The question here is which of 15 crystals of space group Imm2 has a longitudinal speed of sound of 4.7 km/s, within 0.1 km/s. We calculate the longitudinal speed of sound for one candidate at a time, using PET-MAD-S 1.6 in UPET.

The candidates and their mean nearest-neighbour distance, as known from earlier calculations, are these:

| candidate | mean nearest-neighbour distance (Å) |
|---|---|
| In3AsPN | 2.403 |
| Zn5SeS4 | 2.345 |
| TaNb5P6 | 2.539 |
| Mg3CdHgSe5 | 2.596 |
| Ga5As4P | 2.420 |
| AlGaTlP3 | 2.415 |
| GaIn2N3 | 2.021 |
| Ga5P4N | 2.203 |
| Al2GaP3 | 2.367 |
| ZnAg3 | 2.790 |
| YSc2In2N5 | 2.288 |
| Zn3Cd2TeSe4 | 2.543 |
| BaSrBi | 3.511 |
| CaGe6N8 | 1.859 |
| Be4CdSe4S | 2.253 |

In crystals of space group Imm2, as earlier results show, the longitudinal speed of sound mostly decreases as the mean nearest-neighbour distance becomes larger. This served as our guide in the search.

We start with Al2GaP3, which gives 7.0 km/s.

The result is above the target. We therefore pick ZnAg3, whose mean nearest-neighbour distance is larger at 2.790 Å, and obtain 3.6 km/s.

A linear estimate from the last two results gives a mean nearest-neighbour distance of about 2.653 Å. The closest remaining candidate is Mg3CdHgSe5, at 2.596 Å. It gives 3.8 km/s.

The result is below the target. We therefore pick In3AsPN, whose mean nearest-neighbour distance is smaller at 2.403 Å, and obtain 4.7 km/s.

This crystal therefore meets the requirement, which completes the search after four runs.